Calculations with PET-OMAD-S in UPET were run to find the strain along [001] under uniaxial stress that brings the volume per atom of Si2GeSn (Pmm2) to 24.03 Å³, within 0.01 Å³. Only the following settings are available for the runs: 0, +1, +2 and +3 %.

The first run, at 0 %, gives 23.88 Å³. So far the value is too low. Since stretching a crystal usually gives it more volume, the next setting lies on the side that corrects this, and +1 % gives 23.95 Å³. A straight line through the last two runs reaches the target at about +2.1 %. The nearest available setting is +2 %, which gives 24.03 Å³. With this, the search is complete after three runs.